# A target band gap among crystals that contain gallium

This entry looks for a band gap of 1.35 eV, to within 0.10 eV, among 9 crystals that contain gallium, calculating one candidate at a time with PBEsol0 in VASP. The geometries used here come from an earlier relaxation with r2SCAN. The mean atomic mass of each candidate is already known and is listed below.

\begin{tabular}{lr}
\hline
candidate & mean atomic mass (u) \\
\hline
GaIn3N4 (P3m1) & 58.8 \\
AlGa2In2Sb5 (I-4m2) & 100.5 \\
GaInAs2 (P3m1) & 83.6 \\
AlGaIn2As4 (Cm) & 78.3 \\
GaIn4Sb5 (Imm2) & 113.8 \\
ScAl2GaIn2N6 (Cm) & 40.2 \\
Al2GaIn3Sb6 (P31m) & 99.9 \\
AlGa2SbAs2 (P3m1) & 73.0 \\
YScGa4N6 (Cm) & 41.4 \\
\hline
\end{tabular}

Among crystals that contain gallium, a higher mean atomic mass has mostly gone with a smaller band gap in earlier results, so the choice is made with that in mind. The search starts with GaIn4Sb5, whose band gap comes out at 0.72 eV. Since this falls short, a candidate with a lower mean atomic mass is chosen: AlGa2In2Sb5 (100.5 u), which returns 1.24 eV. The linear estimate from the last two results is a mean atomic mass of about 97.7 u. Of the crystals left, Al2GaIn3Sb6, at 99.9 u, is nearest, and it gives 1.40 eV. That matches the target within tolerance, and the search ends with this crystal.